A search among crystals that contain gallium for a given effective electron mass

The effective electron mass of 14 crystals that contain gallium is not yet known. One with 0.169 mₑ, within 0.010 mₑ, is wanted. They are calculated one at a time with AM05 in SIESTA. Earlier calculations give the band gap for each candidate. They are listed below.

| candidate | structure | band gap (eV) |
|---|---|---|
| Al2GaBN4 | I-42m | 2.99 |
| Sc2GaInS6 | P-3m1 | 0.49 |
| Li2GaRhO4 | P-3m1 | 0.46 |
| Al6GaAs6N | Cm | 0.61 |
| Mg4GaInAg2S8 | Amm2 | 1.92 |
| LuGaO3 | R3c | 3.27 |
| ScGaO3 | R3c | 3.71 |
| GaBN2 | P3m1 | 3.40 |
| Ga2CdO4 | I-4 | 1.77 |
| Al2Ga4P3N3 | C222 | 0.95 |
| ScAlGaIn3N6 | Cm | 1.01 |
| Sc2AlGaN4 | I-4 | 2.74 |
| AlGa2SbAs2 | P1 | 0.50 |
| ScGaCu2O4 | P-3m1 | 1.02 |

Among crystals that contain gallium, those with a larger band gap mostly have a larger effective electron mass. Earlier results show this. The search uses it.

First comes Al6GaAs6N, with an effective electron mass of 0.109 mₑ.

Since this falls short of the target, the search moves to a larger band gap. Al2Ga4P3N3 has 0.95 eV and gives 0.154 mₑ.

The linear estimate from the last two results is a band gap of about 1.06 eV. Among the remaining candidates, ScGaCu2O4 is nearest, with 1.02 eV. The result is 0.461 mₑ.

The result is above the target, so a crystal with a smaller band gap comes next. This is ScAlGaIn3N6, with 1.01 eV. Its result is 0.164 mₑ.

ScAlGaIn3N6 meets the target with 0.164 mₑ. That took four runs.